## Films that contain nitrogen: search for a given maximum atomic spin moment

We searched 9 films that contain nitrogen for one with a maximum atomic spin moment of 1.02 μB (within 0.07 μB). Candidates were calculated one after another with LDA in SIESTA. Before these calculations, all structures had already been relaxed with PBEsol. The table below lists the density of states near the Fermi level of each candidate, taken from earlier calculations.

```
candidate	crystal structure	film	DOS within 0.2 eV of the Fermi level (states/eV per atom)
HfVN2(11-20)	P-6m2	8.9 Å	0.64
HfTiCrN3(110)	I4mm	6.5 Å	0.28
TaCrN2(010)	Cm	4.1 Å	0.78
Na2MnN2(11-20)	P-3m1	8.9 Å	0.34
CrN(11-20)	P6_3/mmc	5.3 Å	0.80
Zr2VN3(010)	Immm	8.9 Å	0.54
NbVN2(11-20)	P-6m2	8.5 Å	0.52
TiCrN2(110)	P4/mmm	8.3 Å	0.56
Ti2CrN3(10-10)	P-3m1	10.3 Å	0.46
```

Among films that contain nitrogen, a higher density of states near the Fermi level had mostly gone with a smaller maximum atomic spin moment in earlier results, and we chose candidates accordingly. For HfTiCrN3(110), the first candidate, the result was 2.70 μB. Since the result was too high, we chose HfVN2(11-20), with a higher density of states near the Fermi level (0.64 states/eV per atom). Its result was 1.38 μB. A straight line through the last two results put the target at a density of states near the Fermi level of about 0.74 states/eV per atom. The nearest remaining candidate was TaCrN2(010) (0.78 states/eV per atom), which gave 1.34 μB. The value was above the target. We moved to a higher density of states near the Fermi level and took CrN(11-20) (0.80 states/eV per atom), which gave 1.02 μB. This crystal met 1.02 μB, which ended the search after four runs.